The target is a mean nearest-neighbour distance of 2.3865 Å for Al2GaP3 (I-4m2), with a tolerance of 0.0020 Å. The setting to be varied is the biaxial strain in the (100) plane. All runs use MACE-MPA-0 in MACE. Only the settings -2, -1, 0, +1 and +2 % can be computed. Values between them are not available.

The search starts at 0 %, which gives 2.3801 Å.

So far the result is too low. It is known that stretching a crystal usually moves its atoms apart. The search therefore moves to +2 %. The value there is 2.3926 Å.

On a linear estimate, the target lies at about +1.0 %. The nearest setting we can use is +1 %. There the value is 2.3866 Å.

The target of 2.3865 Å is thus met. The search required three runs.